The minimum direct gap of Ge2N2O (Cmc2_1) and the thickness of a film with (110) faces that delivers it

At what thickness of a film with (110) faces does the minimum direct gap of Ge2N2O (Cmc2_1) reach 4.50 eV, to within 0.01 eV? Calculations with PBE0@PBE in GPAW answer the question. The structures used here come from an earlier relaxation with r2SCAN, a different method from the one used for the values. The calculations can only be run at a fixed set of settings, however: 4.9, 9.8, 14.8 and 19.7 Å.

The opening run is made at 4.9 Å and returns 4.31 eV.

The search began at an extreme setting, and the result came out too low. That leaves settings on one side only. Trying 9.8 Å next gives 4.39 eV.

Since the last step helped but did not reach the target, the following run is further along, at 14.8 Å, with a result of 4.47 eV.

The last step went the right way but not far enough, so the next run is at 19.7 Å, further on. It gives 4.50 eV.

Close enough to the target of 4.50 eV, that result ends the search.